## Selecting, from crystals that contain cadmium, a crystal of given band gap

This section searches 8 crystals that contain cadmium for one whose band gap equals 2.30 eV, allowing a deviation of 0.05 eV. Each candidate is calculated separately in GPAW with PBEsol+D3(BJ). Structural relaxation had been carried out beforehand with HSE06, and the resulting structures were used without further change. The following table lists the known mean atomic mass of each candidate.

| candidate | structure | mean atomic mass (u) |
|---|---|---|
| CdCN2 | R-3m | 38.11 |
| Cd2HgC3N6 | C2/m | 45.46 |
| CdAg2SiSe2S2 | C2 | 72.29 |
| InCdAgSe3 | Cm | 95.34 |
| Mg2Cd3Te3Se2 | Cm | 92.66 |
| CdHg2C3N6 | C2/m | 52.81 |
| CdSiAs2 | I-42d | 72.58 |
| MgCdS2 | P3m1 | 50.21 |

Among crystals that contain cadmium, a higher mean atomic mass has generally been found to accompany a smaller band gap in earlier results. The selection of candidates is guided accordingly. As the first candidate, CdHg2C3N6 is calculated, yielding a band gap of 1.04 eV. Since the result falls short of the target, the next candidate is chosen with a lower mean atomic mass. This is CdCN2, with a mean atomic mass of 38.11 u, and its calculation yields 2.27 eV. The result matches the target of 2.30 eV within the tolerance, so this crystal is identified as the one sought.